Density of Cd3Te2Se (C2) as a function of biaxial strain in the (001) plane

Target: density of Cd3Te2Se (C2) equal to 6.363 g/cm³ (tolerance 0.010 g/cm³). Varied: biaxial strain in the (001) plane. Method: PBEsol, the unnamed code. The permitted settings are -1.5, 0, +1.5 and +3 %. No other values can be requested.

The first run, at 0 %, gives 6.529 g/cm³. Value so far: too high. Physically, stretching a crystal usually lowers its density. The search therefore moves to +1.5 %, with the result 6.443 g/cm³. A straight line through the last two runs reaches the target at about +2.9 %. The nearest available setting is +3 %, which gives 6.362 g/cm³. This is within the tolerance, and the search ends.